### Searching among crystals of space group P-4m2 for a set value of minimum direct gap

Among 13 crystals of space group P-4m2, which one has a minimum direct gap of 1.34 eV? The tolerance is 0.08 eV. Candidates are calculated one after another with PBE+D3(BJ) in VASP. The candidates and their formation energies, known from earlier calculations, are shown in the table below.

| candidate | formation energy (eV/atom) |
|---|---|
| CuAgCl2 | -0.2920 |
| ZnHgCl4 | -0.9106 |
| GaAlN2 | -1.0187 |
| GaAlAs2 | -0.3583 |
| CdHgI4 | -0.6989 |
| MgZn2PbTe4 | -0.3686 |
| CdHgCl4 | -0.8749 |
| LiAlI4 | -0.8785 |
| CdCl2 | -1.1020 |
| LiCuBr2 | -0.9977 |
| SiGeS4 | -0.5433 |
| Al2SbAs | -0.2129 |
| CdHgBr4 | -0.8127 |

Earlier results for crystals of space group P-4m2 show that those with a higher formation energy mostly have a smaller minimum direct gap. This trend guides the choice of candidates. Candidate one is LiCuBr2. Its calculated minimum direct gap is 1.84 eV. The value is above the target. The next candidate needs a higher formation energy. CdHgBr4 has -0.8127 eV/atom and gives 1.70 eV. The target is estimated at a formation energy of about -0.3370 eV/atom by a straight line through the last two points, and GaAlAs2, with -0.3583 eV/atom, is the closest remaining choice. It gives 1.07 eV. A straight line through the last two results puts the target at a formation energy of about -0.5530 eV/atom. Of the crystals left, SiGeS4 comes nearest with -0.5433 eV/atom, and it gives 1.75 eV. From a linear estimate through the last two points, the target lies at a formation energy of about -0.4318 eV/atom. MgZn2PbTe4, at -0.3686 eV/atom, comes closest and returns 1.39 eV. The tolerance is met by this crystal. The search took five runs in total.